Calculations with PET-OMat-S, carried out in UPET for one candidate after another, are used to find which of 12 crystals of space group R-3 has a mean nearest-neighbour distance of 2.1973 Å within 0.0500 Å.

For every candidate the mean atomic mass is known in advance. The values are given below.

```
candidate	mean atomic mass (u)
MnNiC2O6	23
Pt2Bi3Sb	190
Ba2LaSbO6	63
Na6InAuS4	48
ZnPtF6	47
La3Pt2	161
CaY2CrO6	37
LiNbF6	27
Rh3Te8	121
MgHfSe3	88
FeAgC2O6	28
Li2IrReO6	49
```

For crystals of space group R-3, earlier results link a higher mean atomic mass to a larger mean nearest-neighbour distance in most cases. The choice of the next candidate follows this rule.

1. Calculated first, Rh3Te8 has a mean nearest-neighbour distance of 2.6849 Å.
2. Being too high, the value points to a lower mean atomic mass. Accordingly, Ba2LaSbO6 (63 u) is calculated next, giving 2.2202 Å.

With this result inside the tolerance, the search among the crystals stops here.